Here we search for the pressure that gives FeNi3Si2 (P-3m1) a maximum atomic spin moment of 0.716 μB, within 0.020 μB, using PBE in GPAW. The choice is limited to 0, 3, 6 and 12 GPa, the only settings at which runs can be made.

Start with 0 GPa: the result is 1.007 μB. The first result, taken at an end of the range, was too high. That leaves settings on one side only, so we go on with 3 GPa, which yields 0.911 μB.

From the last two runs, a linear estimate puts the target at about 9.1 GPa. At 12 GPa, the nearest available setting, the result is 0.706 μB. That is close enough to 0.716 μB, so we stop.